One of 13 crystals that contain niobium is to be identified whose density comes to 3.385 g/cm³, within 0.100 g/cm³. The candidates are calculated in turn with r2SCAN+rVV10 in the unnamed code.

The table below gives the known mean atomic mass of every candidate.

```
candidate	mean atomic mass (u)
Li2TaNbO6 (R-3)	38.37
Nb2O5 (I4/mmm)	37.97
SrNbO3 (cubic perovskite)	45.70
Nb4WCN4 (R3m)	62.35
NbW3Se8 (P-6m2)	106.35
Nb8In (I4/mmm)	95.34
SrNb6O16 (Amm2)	39.18
Nb2WMoSe6S2 (Pm)	83.63
BaNb2Al2Pb3O12 (I4mm)	59.53
NbPb2BiO6 (Amm2)	81.23
Nb4Te5S3 (Cm)	92.15
HfNbO4 (Pmmn)	55.90
TiNbSe (P4/nmm)	73.25
```

Earlier results for crystals that contain niobium show that those with a higher mean atomic mass mostly have a higher density. This guides the choice of the next candidate.

The first calculation, for TiNbSe, yields a density of 6.542 g/cm³.

The result exceeds the target. The next candidate is therefore Nb2O5, whose mean atomic mass is lower at 37.97 u. Its result is 3.360 g/cm³.

The crystal thus meets the target of 3.385 g/cm³, and no further candidate is examined.